There are 13 crystals that contain gallium to choose from, and the goal is a mean nearest-neighbour distance of 2.71 Å within 0.03 Å. Candidates are calculated in turn with SevenNet-0 in SevenNet. The table below gives the known mean atomic mass of each candidate.

```
candidate   structure  mean atomic mass (u)
Sc8AlGaN10        P-1                 29.82
Al5GaN6          P3m1                 24.06
GaCuSn2O6          R3                 46.67
BaHfGa2O6       I-42m                 55.13
AlGa4SbAs4        R3m                 72.73
MnGaPd2       Heusler                 84.38
AlGaIn2P4          Cm                 56.28
V6GaGe           Pm-3                 56.00
LiGa2Au       Heusler                 85.84
GaAlSb2           R3m                 85.06
Ga6SbAsP4          Cm                 61.58
GaInAs2         I-42d                 83.60
Ga3SbAs2        I-4m2                 80.13
```

The choice follows a trend seen in earlier results for crystals that contain gallium: those with a higher mean atomic mass mostly have a larger mean nearest-neighbour distance as well. For Sc8AlGaN10, the first candidate, the result is 2.18 Å. Too low. The next candidate is Ga3SbAs2, whose mean atomic mass is higher at 80.13 u, and it gives 2.53 Å. The last result lies below the target. Going to a higher mean atomic mass, the choice is LiGa2Au with 85.84 u, giving 2.77 Å. The straight line through the two most recent results crosses the target at a mean atomic mass of about 84.41 u. MnGaPd2, at 84.38 u, is the closest candidate left and gives 2.69 Å. That result is within the tolerance of the target, so this is the crystal the search was after.